The task is to find out at which strain along [11-20] under uniaxial stress the density of MoSeS (R3m) equals 6.185 g/cm³, within 0.008 g/cm³, using calculations with GFN1-xTB in tblite. Only the settings -2, -1, +1 and +2 % can be used for the runs, so we have to pick from this list.

The calculation at −2 % comes first and gives 6.231 g/cm³. Our result is too high, so we need to move the setting. We know that stretching a crystal usually lowers its density. That points us to +1 %, which gives 6.109 g/cm³.

With a straight line through the two latest results, we expect the target near −0.9 %. The nearest setting we have is −1 %, and there we get 6.190 g/cm³. Good, that lies within the tolerance of the target value. The search ends here.